# Finding the strain along [110] under uniaxial stress that gives ScF3 (ReO3 type) a chosen volume per atom

Which strain along [110] under uniaxial stress gives ScF3 (ReO3 type) a volume per atom of 15.543 Å³? A deviation of up to 0.005 Å³ is accepted. The volume per atom is calculated with LDA in GPAW. The available settings are -3, -2, -1 and 0 %. No others can be computed.

At 0 %, the result is 15.575 Å³.

The result is too high, and stretching a crystal usually gives it more volume. So −2 % is the next setting. It yields 15.507 Å³.

A straight line through the last two results points to −0.9 %. The nearest setting we can use is −1 %. It gives 15.542 Å³.

That is within the tolerance, so no further run is needed. Total: three runs.